This section searches 11 crystals of space group P-4m2 for one whose lattice thermal conductivity at 300 K equals 290.39 W/(m K), allowing a deviation of 2.00 W/(m K). Each candidate is calculated separately in Quantum ESPRESSO with PBEsol. Earlier calculations provide the transverse speed of sound for every candidate. These values are collected below.

| candidate | transverse speed of sound (km/s) |
|---|---|
| ScGaN2 | 3.33 |
| HfSnC2 | 2.41 |
| CdZnS2 | 2.29 |
| AlInP2 | 3.20 |
| Al2AsP | 3.73 |
| GaAlP2 | 3.89 |
| ZnCdSe2 | 1.93 |
| B2SbAs | 4.21 |
| Cd2SeS | 1.76 |
| YScN2 | 2.89 |
| YGaN2 | 2.47 |

For crystals of space group P-4m2, previous results suggest that the transverse speed of sound and the lattice thermal conductivity at 300 K tend to rise together: those with a higher transverse speed of sound mostly have a higher lattice thermal conductivity at 300 K. This serves as a guide in the present search. Starting with AlInP2, the calculated lattice thermal conductivity at 300 K is 35.00 W/(m K). To raise the result, a candidate with a higher transverse speed of sound is selected, namely B2SbAs (4.21 km/s). It yields 291.43 W/(m K). With this result, the crystal sought has been found, the target of 290.39 W/(m K) having been met after two runs.